Finding the biaxial strain in its plane that gives GeSe (single layer) a wanted minimum direct gap

The question is which biaxial strain in its plane gives GeSe (single layer) a minimum direct gap of 0.88 eV, allowing a deviation of 0.02 eV. I answer it with FLEUR MaX-R8.1, at the PBE level. The structures used here had been relaxed beforehand with PBEsol, not with the method of the calculations themselves. Calculations can be done at -1.5, 0, +1.5 and +3 % and at no other settings.

I start at -1.5 % and obtain 0.76 eV.

The first run used a setting at one end of the available range, and its result was too low. Only the settings on one side of it are left, so I run 0 % next. It gives 0.89 eV.

The result falls inside the tolerance, and I stop the search at this point.

The runs, interpolated, place the exact value 0.88 eV near -0.12 %.